Biaxial strain in the (0001) plane required for a target minimum direct gap of TiPbSeC (R3m)

Target: a minimum direct gap of 0.828 eV for TiPbSeC (R3m), within 0.005 eV, set by biaxial strain in the (0001) plane. Runs use rev-vdW-DF2 in CP2K. The choice of setting is restricted to -1.5, -0.75, 0, +0.75 and +1.5 %.

The search begins at 0 %, giving 0.772 eV. The result falls short of the target, and one run cannot show the way, so a run at -1.5 % follows. It yields 0.825 eV. The result is within the tolerance, so the search stops here, after two runs.